## Setting the pressure to get the target density for TiAl (P4/mmm)

My goal was a density of 4.280 g/cm³ for TiAl (P4/mmm), within 0.030 g/cm³, by adjusting the pressure. I did the calculations in VASP 6.6.1 at the vdW-DF-cx level. Of all the settings, only 0, 5, 10, 15 and 20 GPa are open to me for runs.

I began with 15 GPa, which gave 4.333 g/cm³.

The value so far was too high. Since pressure raises the density, I knew which side to go to, and the next run at 10 GPa gave 4.203 g/cm³. I could not find a setting within the tolerance. The target, 4.280 g/cm³, lies between what I got for 10 GPa and for 15 GPa, which are next to each other in the list. 15 GPa is closer, with 4.333 g/cm³, and linear interpolation suggests the target would be reached near 13.0 GPa.